Problem: which of 14 crystals of space group Pmm2 that contain phosphorus has a longitudinal speed of sound of 4.824 km/s, within 0.080 km/s? I calculate the longitudinal speed of sound with PBE in VASP, one candidate at a time. From earlier calculations, the candidates have the following volumes per atom.

| candidate | volume per atom (Å³) |
|---|---|
| ZnSnAsP | 24.71 |
| AlGaPN | 15.51 |
| Al2In2As3P | 25.57 |
| Al4As3P | 22.83 |
| Al5GaAs3P3 | 22.17 |
| AlGaIn2As3P | 25.67 |
| AlGaIn2As2P2 | 24.92 |
| TaNb3P4 | 15.96 |
| Al3InSbAsP2 | 25.01 |
| GaIn3Sb3P | 32.21 |
| Al2In2SbAsP2 | 26.34 |
| Al2In2SbAs2P | 27.11 |
| Al5GaAs5P | 23.10 |
| Al4SbAsP2 | 23.61 |

In earlier results for crystals of space group Pmm2 that contain phosphorus, the longitudinal speed of sound is mostly lower when the volume per atom is larger. This tells me which candidate to try.

The first candidate is Al5GaAs3P3. Its longitudinal speed of sound is 6.368 km/s.

The result is above the target. Next I try Al2In2SbAs2P, whose volume per atom is larger (27.11 Å³), and obtain 4.638 km/s.

Linear estimate: a volume per atom of about 26.58 Å³. Among the remaining crystals Al2In2SbAsP2 is closest, with 26.34 Å³, and I find 4.863 km/s.

The result is within the tolerance, so this is the crystal I wanted.